Task: among 10 crystals that contain barium, find one with a formation energy of -2.9652 eV/atom, within 0.1000 eV/atom. The formation energy is calculated one candidate at a time with TPSS in VASP 6.6.1.

Earlier calculations give the volume per atom of each candidate:

| candidate | structure | volume per atom (Å³) |
|---|---|---|
| BaCaTi2O6 | Amm2 | 12.3 |
| Ba2TaSbO6 | Fm-3m | 15.5 |
| Ba3Ti2SnO9 | Amm2 | 13.5 |
| BaPbAsI | Pmm2 | 51.5 |
| BaCaHf2O6 | Amm2 | 14.2 |
| BaCdPt | P-6m2 | 28.8 |
| Ba2AlOsS6 | Fm-3m | 21.6 |
| BaCaZr2O6 | Amm2 | 14.6 |
| Ba3ZrTi2O9 | Amm2 | 13.8 |
| Ba2TaAlO6 | P4/mmm | 13.0 |

Earlier results for crystals that contain barium show that a larger volume per atom mostly goes with a higher formation energy. This guides the choice.

Ba2AlOsS6 comes first, with a formation energy of -1.0149 eV/atom. Above target, so BaCaTi2O6 is chosen for its smaller volume per atom of 12.3 Å³. It yields -3.1851 eV/atom. Linear estimate from the last two results: a volume per atom near 13.2 Å³. Of the remaining candidates, Ba2TaAlO6, at 13.0 Å³, comes nearest. Result: -3.0528 eV/atom. With this result, the crystal sought is identified.